Among 13 crystals of two elements, one with a linear thermal expansion coefficient at 300 K of 27.85 ×10⁻⁶/K, within 1.00 ×10⁻⁶/K, is sought. The linear thermal expansion coefficient at 300 K is obtained with PBEsol in Quantum ESPRESSO, one candidate per run.

Earlier calculations give the bulk modulus for every candidate, as shown in the following table.

```
candidate  structure  bulk modulus (GPa)
AgBr       rock salt                52.9
TiBe       CsCl type               131.9
CsCl       CsCl type                18.6
RuTe2           Pnnm               123.8
GaP         wurtzite                85.1
LaTl       CsCl type                54.1
SiC         wurtzite               221.2
AlRh       CsCl type               212.7
ScAu2         I4/mmm               139.9
SiGe            Pmma                81.2
NbAl            Cmmm               154.7
RbO             Immm                29.1
InI             Cmcm                21.3
```

The candidates are crystals of two elements. For such crystals of two elements, earlier results link a higher bulk modulus with a smaller linear thermal expansion coefficient at 300 K in most cases. The choice relies on this link.

Starting with SiGe, the result is 4.00 ×10⁻⁶/K.

Since the value is below the target, a crystal with a lower bulk modulus is chosen next. This is CsCl (18.6 GPa), which gives 49.94 ×10⁻⁶/K.

On a linear estimate, the target corresponds to a bulk modulus of about 48.7 GPa. Among the candidates not yet tried, AgBr is closest with 52.9 GPa. Its result is 27.29 ×10⁻⁶/K.

The result matches the target of 27.85 ×10⁻⁶/K within the tolerance, so this crystal is the one sought.